The aim is to find, among 8 crystals of three elements, one with a minimum direct gap of 0.88 eV (tolerance 0.10 eV). Each candidate is calculated in turn with r2SCAN+rVV10 in VASP 6.6.1. Candidates with their known mean atomic mass:

| candidate | mean atomic mass (u) |
|---|---|
| GaInP2 (P3m1) | 62 |
| YGaO3 (Pnma) | 41 |
| Pb2TeSe (P4/mmm) | 155 |
| La2GeI2 (R-3m) | 121 |
| Ga2TeS (P-6m2) | 75 |
| Ge7SnSe8 (Cm) | 79 |
| LiYSe2 (R-3m) | 63 |
| BiSBr (Pnma) | 107 |

Among crystals of three elements, a higher mean atomic mass has mostly gone with a smaller minimum direct gap in earlier results, so the search uses that.

First candidate: LiYSe2, with a minimum direct gap of 3.10 eV. Above target, so the next candidate has a higher mean atomic mass: La2GeI2 at 121 u. It gives 0.60 eV. Fitting a line through the last two results gives a mean atomic mass of roughly 115 u. Of the remaining crystals, BiSBr comes closest with 107 u, and gives 2.33 eV. Result after three runs: no hit. Based on the values so far and the search rule, the crystal being sought should have a mean atomic mass between 107 u and 121 u, but none of the untried candidates falls in that range. Closest was La2GeI2 at 0.60 eV.